Goal: a minimum direct gap of 1.33 eV, within 0.20 eV, among 12 crystals of three elements. One candidate per run, calculated with PBEsol in VASP 6.6.1. The following formation energies come from earlier calculations on the candidates.

| candidate | structure | formation energy (eV/atom) |
|---|---|---|
| MgSe2O5 | C2/c | −1.41 |
| TiTe2O6 | P2_1/c | −1.76 |
| Mg3CdF8 | Cmmm | −3.19 |
| GeSn5N8 | R-3m | 0.04 |
| Mg2Pd3O8 | P6_3mc | −1.22 |
| Li5BrCl4 | Immm | −1.83 |
| ScGaN2 | Pna2_1 | −1.15 |
| Mg3SeS2 | Immm | −1.40 |
| MgSc2O4 | R3m | −3.30 |
| SiPbO3 | cubic perovskite | −1.95 |
| CsNa2Sb | Heusler | −0.39 |
| NaBiTe2 | R-3m | −0.52 |

In earlier results on crystals of three elements, formation energies and minimum direct gaps mostly move in opposite directions, a higher formation energy going with a smaller minimum direct gap. The search relies on this. The search starts with CsNa2Sb, whose minimum direct gap comes out as 0.80 eV. Since the value is too low, the next candidate is NaBiTe2, whose formation energy is lower (−0.52 eV/atom). Result: 1.30 eV. This crystal is the one sought, and the search ends.